This search aims to identify, among 10 crystals that contain rubidium, one whose mean nearest-neighbour distance equals 3.166 Å within 0.030 Å. The mean nearest-neighbour distance of each candidate is computed individually with SevenNet-l3i5 in SevenNet. The mean atomic mass is already known for each candidate and is listed in the following table.

```json
[
  {"candidate": "RbNiCl3", "structure": "P6_3/mmc", "mean atomic mass (u)": 50.1},
  {"candidate": "Rb2ZnCuCl6", "structure": "P-3m1", "mean atomic mass (u)": 51.3},
  {"candidate": "Rb3SbBr6", "structure": "Fm-3m", "mean atomic mass (u)": 85.8},
  {"candidate": "RbNaF2", "structure": "P4/mmm", "mean atomic mass (u)": 36.6},
  {"candidate": "RbKHg2F6", "structure": "P4/mmm", "mean atomic mass (u)": 64.0},
  {"candidate": "Rb2TeCl6", "structure": "Fm-3m", "mean atomic mass (u)": 56.8},
  {"candidate": "RbKCd2F6", "structure": "Fm-3m", "mean atomic mass (u)": 46.3},
  {"candidate": "RbO", "structure": "Immm", "mean atomic mass (u)": 50.7},
  {"candidate": "RbNaGeF6", "structure": "P3m1", "mean atomic mass (u)": 32.8},
  {"candidate": "Rb2KScF6", "structure": "I4/m", "mean atomic mass (u)": 36.9}
]
```

For crystals that contain rubidium, the mean nearest-neighbour distance is mostly larger where the mean atomic mass is higher, according to earlier results. This relation informs the selection.

The first crystal taken up is RbNaF2, and its mean nearest-neighbour distance is found to be 2.688 Å. The result lies below the target. Moving to a higher mean atomic mass, the next candidate is Rb2TeCl6 (56.8 u), which gives 2.825 Å. To bring the result up, a candidate with a higher mean atomic mass is needed. The next calculation is for RbKHg2F6, with a mean atomic mass of 64.0 u, and gives 2.486 Å. Against the expected tendency, RbKHg2F6 takes the result further from the target. The mean atomic mass evidently does not determine the outcome alone, and the search goes on. Because the result lies below the target, the choice falls on a crystal with a higher mean atomic mass, namely Rb3SbBr6 (85.8 u). The calculated value is 3.154 Å. This satisfies the tolerance, so the crystal is the one sought. The search required four runs in total.